# Finding the pressure at which TaBe2 (cubic Laves) reaches a target maximum zone-centre phonon frequency without LO shift

Finding the pressure at which the maximum zone-centre phonon frequency without LO shift of TaBe2 (cubic Laves) is 642.2 cm⁻¹, within 3.0 cm⁻¹, took several PET-OMAD-S calculations in UPET 0.3.1, which I describe below. Runs are possible only at 0, 3, 6, 9 and 12 GPa, so that is the set of settings to choose from.

My starting point was 0 GPa, and the result there was 614.9 cm⁻¹. Since the starting run sat at the extreme end of the range and its result was already too low, the search could only move the other way. I tried 3 GPa next and got 629.8 cm⁻¹. A linear estimate from the last two runs gives roughly 5.5 GPa, and since 6 GPa is the nearest available setting, I ran that and obtained 644.2 cm⁻¹. Since this lies within the tolerance, the search was complete after three runs.